Here is our question. At which biaxial strain in the (0001) plane does the elastic constant C33 of ZnBeTeSe (P3m1) reach 143.9 GPa, within 0.4 GPa? We answer it with PBEsol calculations in Quantum ESPRESSO. Keep in mind that only a few settings are available. They are -1.5, -1, -0.5 and 0 %.

Let us start with 0 %. The result is 138.3 GPa.

A result that is too low at the outermost setting leaves only one direction open. The subsequent run therefore used -0.5 %, for which the value was 140.8 GPa.

Draw a straight line through the last two runs. It reaches the target at about -1.12 %. The nearest available setting is -1 %, which gives 143.8 GPa.

This result is within the tolerance. No more runs are needed.

Every run we made so far appears in the table below. The runs are listed from first to last.

```
strain (%)  C33 (GPa)
0               138.3
-0.5            140.8
-1              143.8
```